Biaxial strain in the (001) plane needed for a given mean nearest-neighbour distance in ZrTiO4 (I-4m2)

This search varies the biaxial strain in the (001) plane for ZrTiO4 (I-4m2). The target is a mean nearest-neighbour distance of 1.982 Å, give or take 0.001 Å. The calculations use PBEsol in SIESTA 5.4.2. The runs are limited to -1, 0, +1 and +2 %.

The search begins with a run at 0 %, which gives 1.980 Å.

The value so far is too low. We know that stretching a crystal usually moves its atoms apart. This points to +1 % as the next setting. It gives 1.982 Å. This is within the tolerance of the target, 1.982 Å. The search ends here, after two runs.